## Share of In replaced by Ga and the Debye temperature of InAs (zinc blende)

For InAs (zinc blende), the question was at which share of In replaced by Ga its Debye temperature would equal 247.85 K, within 5.00 K. It was answered with r2SCAN calculations run in GPAW 26.7.0. No runs were possible at settings other than 0, 25, 50, 75 and 100 %.

A first run was made at 75 %, giving 317.08 K. The result lay above the target, and a second point was needed to find the direction. At 25 % the value was 268.87 K. The straight line through the two latest points met the target at about 3 %. At 0 %, the nearest available setting, the result was 246.49 K. That value was close enough to 247.85 K, and the search stopped there, having taken three runs.

The table below gives the full list of runs described above, ordered as they were made.

| share replaced (%) | elastic Debye temperature (K) |
|---|---|
| 75 | 317.08 |
| 25 | 268.87 |
| 0 | 246.49 |